Among 11 crystals that contain beryllium, we look for a band gap of 2.49 eV, to within 0.10 eV, running HSE06@PBE in GPAW 26.7.0 for one candidate after another. Structures used here were relaxed beforehand with PBEsol. Listed below: the known mean atomic mass of all candidates.

| candidate | structure | mean atomic mass (u) |
|---|---|---|
| ZnBeS2 | P3m1 | 34.63 |
| Zn2BeHgTe4 | Pm | 106.35 |
| MgBeCd2Se4 | Pmm2 | 71.75 |
| CaBe2N2 | P-3m1 | 17.22 |
| Be4Te3Se | P-4m2 | 62.23 |
| BeO | wurtzite | 12.51 |
| Zn2BeHgTe4 | Pmm2 | 106.35 |
| Be2Cd2TeSe3 | P3m1 | 75.92 |
| BeCdTeSe | Pmm2 | 82.00 |
| NaBeSb | P6_3/mmc | 51.25 |
| Be2CdN2 | P-3m1 | 31.69 |

Guiding the choice is a trend from earlier results for crystals that contain beryllium: those with a higher mean atomic mass mostly have a smaller band gap.

With BeO as the starting point, the result is 9.51 eV. Too high. Turning to a higher mean atomic mass, the next candidate is Zn2BeHgTe4 (Pm) (106.35 u), which gives 1.70 eV. That is too low, so a crystal with a lower mean atomic mass is next: BeCdTeSe, whose mean atomic mass is 82.00 u. It gives 1.80 eV. With the value too low, MgBeCd2Se4 is tried next for its lower mean atomic mass of 71.75 u. Result: 2.37 eV. Since the result falls short of the target, Be4Te3Se follows, with a lower mean atomic mass of 62.23 u, and yields 2.54 eV. The search ends here, after five runs: this crystal meets the target, 2.49 eV.